Crystals of space group C2/m: screening by volume per atom

Which of these 11 crystals of space group C2/m reaches a volume per atom of 15.511 Å³ within 0.400 Å³? Running them in turn with PBEsol in VASP.

Known mean atomic mass for each candidate:

| candidate | mean atomic mass (u) |
|---|---|
| Cd2Sn3O8 | 55 |
| Lu2Sn2O7 | 64 |
| Ca2TiPtO6 | 42 |
| LiLa4GaO8 | 54 |
| InCuO | 65 |
| ZrTiCo4Si4 | 49 |
| Zr3SiO8 | 36 |
| La2V2O9 | 40 |
| YScAlN3 | 34 |
| Na3ScIn2S6 | 45 |
| ZnPb4Te5 | 153 |

Earlier results on crystals of space group C2/m: mean atomic mass and volume per atom mostly rise together. A higher mean atomic mass usually means a larger volume per atom. This guides which candidate to try.

1. First candidate: Ca2TiPtO6. Volume per atom: 11.095 Å³.
2. This is below the target, so a crystal with a higher mean atomic mass is next: InCuO, with 65 u. It gives 16.511 Å³.
3. Linear estimate for mean atomic mass: 61 u. Lu2Sn2O7 is closest among those left, with 64 u. Value 15.247 Å³.

This is the one. We stop here.